Dependence of the band gap of CdPbS2 (I4/mcm) on the pressure

The question here is which pressure gives CdPbS2 (I4/mcm) a band gap of 0.298 eV, within 0.009 eV. It is answered by a series of r2SCAN calculations in GPAW 26.7.0. Calculations are available only at the settings 0, 1.5, 3 and 4.5 GPa.

Starting at 0 GPa, the calculation produces 0.317 eV. First run: extreme setting, value too high. Only the settings on one side remain, so 1.5 GPa comes next. Result: 0.272 eV. No setting satisfies the tolerance in this case. The results for 0 GPa and 1.5 GPa, which are neighbours among the available settings, bracket the target of 0.298 eV without either coming close enough. The best of them is 0 GPa, with 0.317 eV. On a straight line between the two results, the target corresponds to about 0.6 GPa.